It is asked which of 14 crystals that contain aluminium has a bulk modulus of 163 GPa, within 6 GPa. The bulk modulus is calculated with SevenNet-l3i5 in SevenNet for one candidate at a time. Values of the volume per atom are available from earlier calculations for all candidates and are summarised in the following table.

\begin{tabular}{lrr}
\hline
candidate & structure & volume per atom (Å³) \\
\hline
AlGa3TeSeS2 & P1 & 26.92 \\
Li2Al3AuO6 & C2/m & 10.54 \\
Sr2TaAlO6 & P4/mcc & 12.28 \\
YSc4AlN6 & C2/m & 11.65 \\
ScAlCu2O4 & C2/m & 11.64 \\
AlIn6Sb7 & R3 & 35.59 \\
Al3As2P & Cmc2\_1 & 22.48 \\
InAlN2 & P-4m2 & 13.10 \\
SrLiAl & P6\_3/mmc & 28.35 \\
Al3Ga3AsP5 & Cm & 21.19 \\
ScAlGa2N4 & Cm & 9.94 \\
Al2Cu2Rh & R3m & 13.81 \\
AlIn3Bi2P2 & R3m & 31.17 \\
La2YAlO6 & R-3 & 13.36 \\
\hline
\end{tabular}

In earlier results for crystals that contain aluminium, the bulk modulus mostly falls as the volume per atom rises, a larger volume per atom going with a lower bulk modulus. This trend guides the selection.

1. The calculation is first performed for Al2Cu2Rh, yielding a bulk modulus of 148 GPa.
2. Since the value falls short of the target, a candidate with a smaller volume per atom is chosen, namely YSc4AlN6 (11.65 Å³). The calculation yields 190 GPa.
3. A straight line through the last two points meets the target at a volume per atom of about 13.04 Å³. The candidate nearest to this among those left is InAlN2 (13.10 Å³), which gives 156 GPa.
4. To raise the result, a crystal with a smaller volume per atom is required, and Sr2TaAlO6, with 12.28 Å³, is selected. It gives 166 GPa.

With this, the crystal that was sought has been found.